This search looks for a crystal with a maximum zone-centre phonon frequency without LO shift of 235.1 cm⁻¹, within 30.0 cm⁻¹, among 10 crystals that contain potassium. Each candidate is calculated separately with PBE as implemented in CP2K 2026.2.

The table below lists the volume per atom of each candidate, taken from earlier calculations.

```
candidate  structure  volume per atom (Å³)
KScTi2O6       I-42m                 11.26
KLaSn2O6       Fm-3m                 13.97
K2NbBiO6       Fm-3m                 14.29
K3Ta2NbO9     P4/mmm                 12.92
KSe3Br           R3m                 36.57
K2NbSbO6      P4/mmm                 13.36
KAuBr2         P-3m1                 30.51
KLaMgMoO6      F-43m                 12.69
KCl        rock salt                 32.46
KAsS2           R-3m                 23.61
```

The selection relies on a trend seen in earlier results for crystals that contain potassium: a larger volume per atom mostly accompanies a lower maximum zone-centre phonon frequency without LO shift. The first candidate is KScTi2O6, with a calculated maximum zone-centre phonon frequency without LO shift of 761.5 cm⁻¹. Since the value exceeds the target, the search moves to a larger volume per atom and takes KAuBr2 (30.51 Å³). Its result is 133.8 cm⁻¹. With the value too low, the next choice is KAsS2, whose volume per atom of 23.61 Å³ is smaller. The calculation gives 271.4 cm⁻¹. The search concludes with no crystal identified. By the guiding rule and the values obtained in three runs, the volume per atom of the wanted crystal should lie between 23.61 Å³ and 30.51 Å³. Among the candidates not yet tried, none has a volume per atom in that range. Of the results, KAsS2 came closest, at 271.4 cm⁻¹.